Our question is which of 10 crystals that contain cadmium has a maximum zone-centre phonon frequency without LO shift of 295.82 cm⁻¹, allowing a tolerance of 20.00 cm⁻¹. We calculate the maximum zone-centre phonon frequency without LO shift with SevenNet-0 in SevenNet 0.13.0, one candidate after another.

The bulk modulus of each candidate is already known from earlier calculations, and the table below lists it.

```
candidate    structure  bulk modulus (GPa)
CaMg2CdTe4          Cm                35.1
Ti2CdSnO6           R3                91.0
Ba4CdO5         I4/mmm                54.4
Na2CdFeAs2       P-4m2                23.7
Mg2Zn3Cd2O7        R3m               110.3
ZnCdO2           P-4m2               112.6
CdCu3S4           P3m1                73.0
CaZn6CdS8        P-42m                62.8
ScCd         CsCl type                63.6
Mg5Cd2O7        I4/mmm               154.3
```

A helpful pattern comes from earlier results for crystals that contain cadmium: when the bulk modulus is higher, the maximum zone-centre phonon frequency without LO shift is mostly higher too. We use this to decide where to look. To get started, we calculate ScCd and obtain 132.53 cm⁻¹. This is too low, so we next try a crystal with a higher bulk modulus: Ti2CdSnO6, whose bulk modulus is 91.0 GPa. It gives 634.13 cm⁻¹. From a linear estimate based on the last two results, the target lies at a bulk modulus of about 72.5 GPa. Among those left, CdCu3S4 is nearest (73.0 GPa) and gives 293.74 cm⁻¹. With this result we have found the crystal we were after, and no further calculations are needed. In total, the search for 295.82 cm⁻¹ took three runs.